This search looks for the biaxial strain in the (110) plane that gives CsCl (CsCl type) a minimum direct gap of 7.55 eV. The tolerance is 0.02 eV. Each run uses G0W0@LDA in ABINIT. All structures had first been relaxed with LDA. Only -4.5, -3, -1.5 and 0 % can be used. Other settings are not available for runs.

A first calculation at 0 % gives 7.79 eV. No setting lies past the one used first. That first value was too high. The search can therefore move in one direction only. It moves to -3 %, which gives 7.56 eV. The target is met. The search ends here, after two runs.